Which of 10 crystals that contain tantalum has a transverse speed of sound of 3.47 km/s, within 0.06 km/s? We answer this by calculating the transverse speed of sound with PET-OMAD-S in UPET, one candidate after the other.

The following table gives the known mean atomic mass of each candidate.

| candidate | structure | mean atomic mass (u) |
|---|---|---|
| TaVCN | P31m | 64 |
| TaNbSi2 | R-3m | 83 |
| TaIr3 | Cu3Au type | 189 |
| TaN | I4_1md | 97 |
| Ta3VN4 | P-6m2 | 81 |
| Ti2TaPd3Ge3 | Amm2 | 90 |
| Zr2TaNbN4 | Cm | 64 |
| TaWMo2 | Heusler | 139 |
| Zr2HfTaN4 | P3m1 | 75 |
| TiTa4Ru5 | P4/mmm | 128 |

For crystals that contain tantalum, earlier results suggest that the transverse speed of sound is mostly lower when the mean atomic mass is higher. The choice of candidates follows this trend.

The search begins with TaVCN, whose transverse speed of sound is 4.08 km/s. That is too high, so the next candidate has a higher mean atomic mass: TaN, with 97 u. It gives 3.57 km/s. The target lies below this result, so the search continues with TiTa4Ru5, which has a higher mean atomic mass of 128 u. It yields 2.32 km/s. After three runs, the workflow stops without finding a suitable crystal. The earlier results and the search rule point to a mean atomic mass between 97 u and 128 u. No candidate left to try lies in that interval, and the nearest value we obtained was 3.57 km/s, for TaN.